Here the target is a density of 7.14 g/cm³ for TaAl3 (I4/mmm), within 0.02 g/cm³, and the quantity we vary is the pressure. Calculations are done with PBEsol in Quantum ESPRESSO 7.5. Keep in mind that calculations are available only at 0, 3, 6 and 9 GPa, so the answer has to be one of these settings.

The first run, at 0 GPa, gives 6.99 g/cm³.

So far the result is too low. Recall that pressure raises the density. Following that, we try 3 GPa next and obtain 7.14 g/cm³.

The run at 3 GPa gives 7.14 g/cm³ and meets the target of 7.14 g/cm³, after two runs.